The task is to determine the biaxial strain in the (0001) plane that brings the in-plane stress of Zn4SeS3 (P3m1) to 1.834 GPa, allowing a deviation of 0.200 GPa. Each run is a PET-OMat-S calculation in UPET 0.3.1. Consider only -2, -1, +1 and +2 %, since runs at any other setting are not possible here.

At +2 %, the calculation yields 2.547 GPa. With the value too high, the next setting is chosen on the side indicated by the fact that more stretching needs more tensile stress. This is -1 %, and the result is -1.441 GPa.

From the last two runs, a linear estimate gives +1.5 %. The run at the nearest setting, +1 %, yields 1.321 GPa. The search ends without a setting that meets the target 1.834 GPa. The results for the neighbouring settings +1 % and +2 % bracket it, yet both lie outside the tolerance. Setting +1 % comes closest, with 1.321 GPa. By linear interpolation, the target would be reached at about +1.4 %.